# Setting the density of ZnTe (zinc blende) by share of Te replaced by Se

At what share of Te replaced by Se does the density of ZnTe (zinc blende) reach 5.324 g/cm³, within 0.020 g/cm³? Calculations with PBE in VASP answer this. Calculations can be done for 0, 25, 50, 75 and 100 % and for no other setting.

We start at 25 % and get 5.365 g/cm³. The result lies above the target. Which way to move is not yet clear, so a second run follows at 75 %. It gives 5.189 g/cm³. The results at 25 % and 75 % bracket the target. Next is 50 %, which lies between them. It gives 5.286 g/cm³. 25 % and 50 % are neighbours, and the target of 5.324 g/cm³ falls between their results. Neither is close enough. The better of the two is 50 %, at 5.286 g/cm³. Between them, a straight line crosses 5.324 g/cm³ at about 38 %.

The following table gathers the runs above in the order made.

| share replaced (%) | density (g/cm³) |
|---|---|
| 25 | 5.365 |
| 75 | 5.189 |
| 50 | 5.286 |